# Tuning the volume per atom of ZrTiO4 (Pmma) through the strain along [010] under uniaxial stress

The aim is to find the strain along [010] under uniaxial stress at which ZrTiO4 (Pmma) has a volume per atom of 12.807 Å³, to within 0.006 Å³. Each run uses PET-MAD-S 1.6+D3(BJ) in UPET. No setting other than -1.5, -0.75, 0, +0.75 and +1.5 % is available for a run.

Run one is made at 0 % and gives 12.763 Å³.

It is established that stretching a crystal usually gives it more volume. With the value so far too low, the search continues at +0.75 %. The result is 12.788 Å³.

A linear estimate from the last two results puts the target near +1.32 %. The closest setting available, +1.5 %, gives 12.819 Å³.

No available setting reaches the target of 12.807 Å³ within the tolerance. It lies between the results for the neighbouring settings +0.75 % and +1.5 %. The closer of these is +1.5 %, which gives 12.819 Å³. By linear interpolation, the target would be reached at about +1.21 %.